### Which strain along [100] under uniaxial stress brings Ba2ZrHfO6 (P4/mmm) to the desired minimum direct gap

I looked for the strain along [100] under uniaxial stress at which Ba2ZrHfO6 (P4/mmm) has a minimum direct gap of 3.22 eV, allowing 0.01 eV either way, using PBE in VASP. As it stands, we can compute results at 0, +1.5, +3 and +4.5 % and at no other settings.

The first run, at +4.5 %, gave 3.13 eV. +3 % was tried next, because the first run, made at the end of the range of settings, gave a value that was too low and left candidates on one side only. It gave 3.22 eV. With this result the target is met within the tolerance, after two runs.